At which pressure does the volume per atom of TaAl3 (I4/mmm) come to 15.24 Å³, within 0.05 Å³? We answer this with PBE calculations in CP2K 2026.2. Calculations can be run at 0, 3, 6 and 9 GPa and at no other settings.

Starting at 0 GPa gives 15.92 Å³. The value so far is too high. Since pressure lowers the volume per atom, the next run used 3 GPa, which gave 15.58 Å³. By a straight line through the last two points, the target lies near 6.0 GPa. At 6 GPa, the closest available, the result is 15.27 Å³. This is close enough to the target, and the search ends after three runs.